We are looking among 11 films with (100) faces for one with a work function of 5.073 eV, give or take 0.070 eV. Each candidate is calculated separately with PBEsol in the unnamed code. Earlier calculations provide the mean nearest-neighbour distance for every candidate, listed in the following table.

<table>
<tr><th>candidate</th><th>crystal structure</th><th>film</th><th>mean nearest-neighbour distance (Å)</th></tr>
<tr><td>LaYMg4Zn4(100)</td><td>–</td><td>9 Å, Y at the surface</td><td>2.7022</td></tr>
<tr><td>LaCeMg4Zn4(100)</td><td>–</td><td>9 Å, Ce at the surface</td><td>2.7108</td></tr>
<tr><td>Ta6Nb(100)</td><td>–</td><td>10 Å, Ta at the surface</td><td>2.7494</td></tr>
<tr><td>Nb8Sn(100)</td><td>I4/mmm</td><td>9.8 Å</td><td>2.7189</td></tr>
<tr><td>LaMg2Zn2(100)</td><td>–</td><td>9 Å, La at the surface</td><td>2.7165</td></tr>
<tr><td>Li2InSbSe4(100)</td><td>I-4m2</td><td>11.1 Å</td><td>2.6553</td></tr>
<tr><td>Ca2CuCl2O2(100)</td><td>I4/mmm</td><td>7.6 Å</td><td>2.2582</td></tr>
<tr><td>Hf2TiN3(100)</td><td>P2_1/m</td><td>5.4 Å</td><td>2.0080</td></tr>
<tr><td>Fe2Ru5B14(100)</td><td>–</td><td>10 Å, Fe at the surface</td><td>1.8720</td></tr>
<tr><td>Ir2Ru5B14(100)</td><td>–</td><td>10 Å, Ir at the surface</td><td>1.8956</td></tr>
<tr><td>ZrTa5Nb(100)</td><td>–</td><td>10 Å, Zr at the surface</td><td>2.7809</td></tr>
</table>

For films with (100) faces, earlier results point to a pattern: when the mean nearest-neighbour distance is larger, the work function is mostly smaller. We choose candidates with that in mind.

We start with Li2InSbSe4(100): 4.746 eV. Since that is too low, we choose Hf2TiN3(100), with a smaller mean nearest-neighbour distance of 2.0080 Å, and obtain 4.022 eV. The result for Hf2TiN3(100) moved away from the target, against the rule of thumb, so mean nearest-neighbour distance is not all that counts. We continue. Since that is too low, we choose Fe2Ru5B14(100), with a smaller mean nearest-neighbour distance of 1.8720 Å, and obtain 5.096 eV. That matches the target 5.073 eV within the tolerance, so this is the crystal we wanted.